To find the biaxial strain in the (001) plane that brings the density of Al10Ni3Rh2 (P4/mmm) to 4.430 g/cm³ within 0.020 g/cm³, runs with PBEsol in Quantum ESPRESSO are made at several settings. Runs could be performed at 0, +1.5, +3 and +4.5 % and at no other settings.

At 0 %, the first run yields 4.628 g/cm³. The value so far was too high. Since stretching a crystal usually lowers its density, the next run moved to +1.5 %, which gave 4.526 g/cm³. By a linear estimate from the last two runs, the target lies at about +2.9 %. At +3 %, the nearest setting available, the value is 4.420 g/cm³. That result is within the tolerance, and no further runs were needed.

For reference, the following table gathers every run described above in the sequence in which it was made.

| strain (%) | density (g/cm³) |
|---|---|
| 0 | 4.628 |
| 1.5 | 4.526 |
| 3 | 4.420 |